Locating a required volume per atom among crystals that contain phosphorus

This search aims to identify, among 8 crystals that contain phosphorus, one whose volume per atom equals 15.27 Å³ within 0.60 Å³. The volume per atom of each candidate is computed individually with PBE in Quantum ESPRESSO.

Values of mean atomic mass, already available for each candidate, are as follows.

```
candidate         mean atomic mass (u)
Al5As2P3 (Imm2)                     38
In2SbP (Pmm2)                       96
Ba2PbP2 (P-4m2)                    109
Al3Ga2As3P2 (Cm)                    51
BP (R-3m)                           21
AlB3SbP3 (Amm2)                     34
Li3PSe2S2 (Fmm2)                    34
In5AsP4 (I-4m2)                     77
```

The choice of the next candidate is guided by earlier results for crystals that contain phosphorus, in which a higher mean atomic mass is mostly accompanied by a larger volume per atom.

The first candidate is In2SbP, with a calculated volume per atom of 31.15 Å³. Because the result lies above the target, the choice falls on a crystal with a lower mean atomic mass, namely AlB3SbP3 (34 u). The calculated value is 15.25 Å³. With this result inside the tolerance, the search identifies this crystal as the one sought.